The task is to find, among 10 films that contain germanium, one with a work function of 4.30 eV, give or take 0.03 eV. Candidates are calculated one by one with PBEsol in GPAW 26.7.0.

Here are the candidates alongside their mean nearest-neighbour distance, as found in earlier calculations.

| candidate | crystal structure | film | mean nearest-neighbour distance (Å) |
|---|---|---|---|
| CeCu2Ge2(100) | I4/mmm | 8.2 Å | 2.53 |
| Hf2Ge(101) | I4/mcm | 8.2 Å | 2.75 |
| Pt3Ge(010) | C2/m | 7.8 Å | 2.46 |
| ScVSiGe(010) | Pmc2_1 | 15.2 Å | 2.51 |
| Si4GeC(11-20) | P3m1 | 7.3 Å | 2.12 |
| Co3Ge2(11-20) | P-6m2 | 3.9 Å | 2.39 |
| PdPtGe2(010) | Pmc2_1 | 12.3 Å | 2.46 |
| NiPdGe2(010) | P2_1/m | 5.3 Å | 2.34 |
| FeGe2(101) | I4/mcm | 3.7 Å | 2.40 |
| CoNiSi3Ge(11-20) | R3m | 3.8 Å | 2.30 |

For films that contain germanium, past results indicate that the mean nearest-neighbour distance and the work function tend to move in opposite directions. A larger mean nearest-neighbour distance therefore points to a smaller work function, which informs the next choice.

Beginning with FeGe2(101), we obtain a work function of 4.54 eV.

Too high, so we turn to a larger mean nearest-neighbour distance, choosing Pt3Ge(010) (2.46 Å), which gives 5.30 eV.

Contrary to the rule of thumb, Pt3Ge(010) takes us further from the target, a reminder that the mean nearest-neighbour distance is not the whole story. We carry on. Since the value is above the target, a crystal with a larger mean nearest-neighbour distance comes next. Hf2Ge(101), whose mean nearest-neighbour distance is 2.75 Å, yields 3.63 eV.

To bring the value up, the next choice has a smaller mean nearest-neighbour distance: ScVSiGe(010), at 2.51 Å, giving 4.31 eV.

With that result, the search has found its crystal, after four runs.